# Mean nearest-neighbour distance of ZrSiC2 (P3m1) as a function of biaxial strain in the (0001) plane

Calculations with PBEsol in GPAW 26.7.0 were used to find the biaxial strain in the (0001) plane giving ZrSiC2 (P3m1) a mean nearest-neighbour distance of 1.974 Å, within 0.001 Å. The set of settings was fixed in advance at -1, 0, +1 and +2 %, so runs could be made at these values only.

At +2 %, the first run gave 1.983 Å. The next setting, +1 %, was chosen on the side indicated by the fact that stretching a crystal usually moves its atoms apart, as the value so far was too high. It gave 1.978 Å. From the last two runs, a linear estimate pointed to about +0.2 %. At 0 %, the nearest setting available, the result was 1.974 Å. This met the target of 1.974 Å: at 0 %, the value was 1.974 Å, after three runs.